A target band gap and where to find it among crystals that contain aluminium

The goal is a band gap of 1.464 eV, within 0.200 eV, found among 14 crystals that contain aluminium. The band gap of each candidate is calculated in turn with rSCAN in GPAW 26.7.0. The geometries used here had been relaxed with r2SCAN first.

The candidates and their known mean atomic mass are as follows.

```
candidate	mean atomic mass (u)
Al6GaAs6N (Cm)	49.65
AlAgS2 (P-4m2)	49.74
AlIn2AsP2 (P3m1)	65.58
AlMo (Cmmm)	61.47
Al4Cu2AsPSe4 (C222)	54.73
AlCu2Ag (R3m)	65.49
Al2GaInP4 (P3m1)	45.30
NbAl6W (Cmmm)	54.83
LaYAl2O6 (I-42m)	37.78
Al2InAs3 (P3m1)	65.59
AlN (rock salt)	20.49
Al4W (Cm)	58.35
AlGa2InSb4 (P222)	96.04
Sc2AlGa3N6 (P2/m)	34.18
```

We can use a trend seen before in crystals that contain aluminium: a higher mean atomic mass mostly comes with a smaller band gap. It points to the next candidate.

For Al4W, the first candidate, the calculation gives 0.000 eV.

The last result sits below the target. Next comes Al2GaInP4, with its lower mean atomic mass of 45.30 u, and it gives 1.514 eV.

This crystal meets the target, and we stop.